The task is set for MnPt3 (Cu3Au type). At which pressure does its maximum atomic spin moment come to 3.59 μB, within 0.01 μB? Calculations with PBEsol in GPAW are used to answer this. Calculations can be carried out at 0, 3, 6 and 12 GPa, and at no other settings.

A first run at 3 GPa gives 3.57 μB.

This result is too low. To find the direction, a second run is needed. At 0 GPa, it gives 3.59 μB. The target of 3.59 μB is therefore reached within the tolerance. The search stops here.